Which of 11 crystals of space group Pmm2 has a shear modulus of 16.11 GPa, within 4.00 GPa? To answer this, we calculate the shear modulus of one candidate after another with PET-OMat-S in UPET.

The table below lists the volume per atom of the candidates, as obtained in earlier calculations.

```
candidate,volume per atom (Å³)
AlGaTeS2,26.636
In4SbP2N,25.337
Sr2Au2SiGe,25.255
TiCo3Ni3W,11.657
Al3BAsP3,18.981
La4Mn3FeSi4,20.805
Ga2InAuSb4,31.505
Hf2Ti3W3Si8,15.700
MnFeNi5Ir,11.667
Zr2HfTiN4,11.435
Co2NiMo,11.903
```

Earlier results for crystals of space group Pmm2 show that those with a larger volume per atom mostly have a lower shear modulus. This guides the choice of the next candidate. Starting with Co2NiMo, we obtain 93.84 GPa. The result exceeds the target. We therefore turn to In4SbP2N, whose volume per atom is larger at 25.337 Å³, and obtain 27.43 GPa. Assuming a straight-line relation between the last two results, we arrive at a volume per atom of about 27.627 Å³. Taking AlGaTeS2, at 26.636 Å³ the nearest remaining, we find 18.69 GPa. The value is within the tolerance of the target, and this crystal is the one sought.